The question is at which biaxial strain in the (0001) plane the density of SiO2 (P3_221) reaches 2.545 g/cm³, within 0.009 g/cm³. It is answered by calculations with PBEsol in the unnamed code. At settings other than -2, -1, 0, +1 and +2 %, no runs could be done.

The first run, at 0 %, gives 2.592 g/cm³. The current result is too high, and stretching a crystal usually lowers its density. This fixes the side on which the next setting is chosen. At +2 % the calculation gives 2.499 g/cm³.

A linear estimate from the last two results places the target near +1.0 %. The run is made at +1 %, the closest available setting, and yields 2.545 g/cm³. This result is close enough to the target of 2.545 g/cm³, so the search stops here, after three runs in total.